### Control of volume per atom in MgZnIN (R3m) by pressure

Using PBE+D3 in SIESTA, runs at several settings of the pressure are made until the volume per atom of MgZnIN (R3m) lies within 0.1 Å³ of 15.0 Å³. Calculations are available only at 0, 4, 8, 12 and 16 GPa.

A first calculation at 0 GPa gives 16.9 Å³. Given that pressure lowers the volume per atom and that the present value is too high, the next run uses 8 GPa. Its result is 15.6 Å³. A straight line through the two latest runs meets the target at roughly 11.7 GPa. The next run is therefore at 12 GPa, the nearest available setting, giving 15.0 Å³. The target value 15.0 Å³ is reached within the tolerance, which ends the search.